This experiment searches 10 crystals that contain selenium for a band gap of 0.50 eV, with a tolerance of 0.06 eV. The band gap of each candidate is obtained separately with PBEsol+D3 in GPAW. Geometries were taken from a prior relaxation with PBEsol. The mean atomic mass of each candidate is already known and is listed below.

```json
[
  {"candidate": "Zn3Te2Se", "structure": "P3m1", "mean atomic mass (u)": 88.4},
  {"candidate": "ZnHg3Te3Se", "structure": "P4/mmm", "mean atomic mass (u)": 141.1},
  {"candidate": "Hg3Te2Se", "structure": "P3m1", "mean atomic mass (u)": 156.0},
  {"candidate": "In3SbTe5Se", "structure": "Cm", "mean atomic mass (u)": 118.3},
  {"candidate": "Al2GaInSe6", "structure": "Pm", "mean atomic mass (u)": 71.2},
  {"candidate": "Zn3SnSe2S2", "structure": "Cmm2", "mean atomic mass (u)": 67.1},
  {"candidate": "AlGaHgSe4", "structure": "I-4", "mean atomic mass (u)": 87.6},
  {"candidate": "Zn4TeSe3", "structure": "P3m1", "mean atomic mass (u)": 78.3},
  {"candidate": "MgSe", "structure": "zinc blende", "mean atomic mass (u)": 51.6},
  {"candidate": "Zn3CdSeS3", "structure": "Pm", "mean atomic mass (u)": 60.5}
]
```

Earlier work on crystals that contain selenium shows that a higher mean atomic mass is mostly found together with a smaller band gap, and this is used to direct the search.

The search starts with AlGaHgSe4, which gives 1.35 eV. The result exceeds the target. The next candidate therefore has a higher mean atomic mass: In3SbTe5Se (118.3 u), which gives 0.00 eV. Too low. Moving to a lower mean atomic mass, the search takes Zn3Te2Se, whose mean atomic mass is 88.4 u, and obtains 0.55 eV. This is the crystal that was sought, and the search ends.